Matching a target static permittivity within a set of crystals of space group P-43m

We search 9 crystals of space group P-43m for one with a static permittivity of 8.87 within 0.06, calculating static permittivity with r2SCAN+D4 in the unnamed code for one candidate at a time. Previously calculated band gaps for all candidates are as follows.

| candidate | band gap (eV) |
|---|---|
| Al3BN4 | 4.0 |
| Al3InN4 | 3.1 |
| ZnCd3S4 | 1.8 |
| Cd4SeS3 | 1.4 |
| Zn3CdS4 | 2.3 |
| Al3BP4 | 1.3 |
| Zn4SeS3 | 2.4 |
| CuBC4N4 | 3.5 |
| Al3BAs4 | 0.8 |

Among crystals of space group P-43m, previous calculations indicate that those with a larger band gap mostly have a lower static permittivity, which is used to select the next candidate. The search starts with Al3BAs4: 10.93. This is above the target, so the next candidate has a larger band gap: ZnCd3S4, with a band gap of 1.8 eV. It gives 8.91. This crystal is therefore identified as the one sought, and no further candidates are examined.